Here we search for one setting. What biaxial strain in the (001) plane brings the minimum direct gap of TiSiN2O (Cc) to 2.505 eV? We accept any result within 0.010 eV. The runs use VASP with RPBE. The crystal structures were relaxed beforehand, with PBEsol. The available settings are -1.2, 0, +1.2 and +2.4 %. No values in between can be computed here.

We begin with a run at 0 %. It returns 2.571 eV. We are too high, and one point says nothing about the slope. Next we run at +2.4 %, and get 2.430 eV. A linear estimate from the last two runs puts the target near +1.1 %. We take the closest setting we have, +1.2 %. The result is 2.501 eV. That meets the tolerance. No further runs are needed.